Search among films that contain aluminium for a chosen band gap

We searched 10 films that contain aluminium for one with a band gap of 0.29 eV, to within 0.06 eV. Candidates were calculated one after the other with PBEsol in VASP 6.6.1.

For each candidate, the mean nearest-neighbour distance is already known from earlier calculations, as listed below.

| candidate | crystal structure | film | mean nearest-neighbour distance (Å) |
|---|---|---|---|
| Sc4AlN5(010) | Immm | 8.9 Å | 2.139 |
| Al4BSb5(100) | Imm2 | 4.2 Å | 2.463 |
| TiAl(101) | P4/mmm | 6.9 Å | 2.741 |
| Sc2Al3N5(001) | – | 10 Å, Sc at the surface | 2.023 |
| Al7Co(110) | P2/m | 7.2 Å | 2.579 |
| TaAlO4(001) | C2/m | 6.2 Å | 1.867 |
| AlCo2Si2(11-20) | P-3m1 | 3.9 Å | 2.304 |
| AlInSbN(11-20) | P3m1 | 3.9 Å | 2.068 |
| Al12Mo(001) | Im-3 | 3.8 Å | 2.668 |
| AlFe2Co(110) | P4/mmm | 7.7 Å | 2.389 |

Earlier results for films that contain aluminium show that those with a larger mean nearest-neighbour distance mostly have a smaller band gap. We use this to guide the choice of candidates.

We started with AlFe2Co(110), which gives 0.00 eV. Since the result is too low, we moved to a smaller mean nearest-neighbour distance and calculated AlCo2Si2(11-20) (2.304 Å), obtaining 0.00 eV. This is too low, so the next candidate should have a smaller mean nearest-neighbour distance. We chose Sc4AlN5(010), with a mean nearest-neighbour distance of 2.139 Å, which gives 0.25 eV. That matches the target of 0.29 eV, so this is the crystal sought, found after three runs.